Which of 14 crystals that contain magnesium has an effective electron mass of 0.091 mₑ, within 0.010 mₑ? The effective electron mass is calculated with r2SCAN in VASP, one candidate at a time.

The following table collects the minimum direct gap of the candidates from earlier calculations.

| candidate | structure | minimum direct gap (eV) |
|---|---|---|
| MgCu2GeSe2S2 | C2 | 0.803 |
| MgCdS2 | R3m | 2.419 |
| MgPbSeS | P3m1 | 1.980 |
| MgHgS2 | R3m | 1.129 |
| Mg4HfSiO8 | C2/m | 4.160 |
| MgSc4ZnSe8 | F-43m | 0.963 |
| Mg2Zn3Se4S | R3m | 2.269 |
| Mg2C3 | Pnnm | 2.983 |
| MgCu2GeSe4 | I-42m | 0.455 |
| MgZn2Se3 | Imm2 | 2.299 |
| MgSiO3 | R-3 | 7.219 |
| NaLiMg2F6 | Amm2 | 8.182 |
| MgAl2Ga2CdO8 | Imm2 | 3.494 |
| MgZrO3 | P4mm | 3.237 |

Earlier data on crystals that contain magnesium show a tendency that helps here. Those with a larger minimum direct gap mostly also have a larger effective electron mass, and the next candidate is chosen accordingly.

The first candidate is MgHgS2, with an effective electron mass of 0.142 mₑ. Since the result lies above the target, we turn to a crystal with a smaller minimum direct gap. This is MgCu2GeSe4, at 0.455 eV, and it gives 0.093 mₑ. That is within the tolerance of the target, and this crystal is the one we wanted.